Crystals of space group R-3 that contain oxygen: picking a crystal with the desired lattice parameter c

There are 8 crystals of space group R-3 that contain oxygen to choose from, and the goal is a lattice parameter c of 14.3156 Å within 0.0400 Å. Candidates are calculated in turn with revTPSS in VASP 6.6.1. Every candidate has a known mean atomic mass, shown in the following table.

| candidate | mean atomic mass (u) |
|---|---|
| LiNbO3 | 29.6 |
| Li2TaNbO6 | 38.4 |
| LiBiO3 | 52.8 |
| Li2TaAsO6 | 36.6 |
| LiTaO3 | 47.2 |
| Ba2TaBiO6 | 76.1 |
| Li2TaSbO6 | 41.3 |
| Li2TaVO6 | 34.2 |

Among crystals of space group R-3 that contain oxygen, a higher mean atomic mass has mostly gone with a larger lattice parameter c in earlier results, so the next candidate is chosen accordingly. I started with Li2TaAsO6 and got a lattice parameter c of 13.3338 Å. Too low. The next candidate is Ba2TaBiO6, whose mean atomic mass is higher at 76.1 u, and it gives 14.7608 Å. The result is above the target, so I moved to a crystal with a lower mean atomic mass, namely LiBiO3 at 52.8 u. It gives 14.5302 Å. That is too high, so the next pick has a lower mean atomic mass: LiTaO3, with 47.2 u. It gives 14.2964 Å. That matches the target within the tolerance, so the search stops with this crystal.